**The biaxial strain in the (0001) plane required for a chosen Fermi velocity in NiPtTe2 (R3m)**

At which biaxial strain in the (0001) plane does the Fermi velocity of NiPtTe2 (R3m) come to 7.011 ×10⁵ m/s, to within 0.020 ×10⁵ m/s? We answer this question with PBEsol calculations in VASP 6.6.1. The admissible settings for a run are -1.6, -0.8, 0, +0.8 and +1.6 %. No other values can be treated.

Starting at 0 %, we obtain 6.905 ×10⁵ m/s. The result lies below the target. To learn in which direction to move, we make a second run at +1.6 % and obtain 6.665 ×10⁵ m/s.

Drawing a straight line through the two most recent points, we expect the target at roughly -0.71 %. The closest setting we can use is -0.8 %. It gives 7.007 ×10⁵ m/s. This lies within the tolerance of the target, and the search ends here after three runs.